We have 10 crystals of space group Amm2. We want one whose minimum direct gap is 6.051 eV, give or take 0.080 eV. The minimum direct gap comes from G0W0@r2SCAN calculations in VASP 6.6.1, one crystal after another. The structures used here come from an earlier relaxation with HSE06.

For every candidate, we already know the mean atomic mass:

```
candidate	mean atomic mass (u)
Li8ZrSnO8	21.9
TaTlF8	53.7
Li8TiSnO8	19.4
B8SbAsP6	29.3
Li8SiSnO8	18.4
Li8GeSnO8	20.8
TlSbF8	47.8
VTlF8	40.7
NbTlF8	44.9
Li8SnPbO8	28.3
```

In crystals of space group Amm2, mean atomic mass and minimum direct gap mostly move in opposite directions: a higher mean atomic mass goes with a smaller minimum direct gap. Earlier results show this, and we use it here. We start with B8SbAsP6. The result is 1.841 eV. Below the target. Next candidate: Li8TiSnO8, with a lower mean atomic mass of 19.4 u. Result: 6.095 eV. The result is within the tolerance of the target. We have found the crystal.